# The strain along [001] under uniaxial stress that gives ZrNF (half-Heusler) a chosen transverse strain

Here, PBEsol calculations in VASP 6.6.1 locate the strain along [001] under uniaxial stress that gives ZrNF (half-Heusler) a transverse strain of -0.101 % to within 0.020 %. Only the settings -1, -0.5, +0.5 and +1 % are available for this search.

A first run at -0.5 % returns 0.096 %. So far the result is too high, and a crystal that is stretched in one direction usually shrinks across it. The next run therefore uses +1 % and yields -0.187 %. A straight line through the two latest results meets the target near +0.54 %. The closest available setting is +0.5 %, which gives -0.094 %. This meets the target of -0.101 % within the tolerance, so no further run follows.